The task is to find the biaxial strain in the (100) plane that brings the isotopically pure lattice thermal conductivity at 300 K of AlB2N3 (I-4m2) to 180.88 W/(m K), within 3.00 W/(m K). Each run is a PBEsol calculation in VASP 6.6.1. Runs are available only at -1, -0.5, 0, +0.5 and +1 %.

The starting point is -0.5 %. There the value is 222.21 W/(m K). The value lies above the target. One point does not fix the direction. So we try 0 % next, which gives 209.40 W/(m K).

A straight line through the last two runs reaches the target at about +1.11 %. The nearest available setting is +1 %. It gives 182.54 W/(m K). This meets the target within the tolerance. The search took three runs.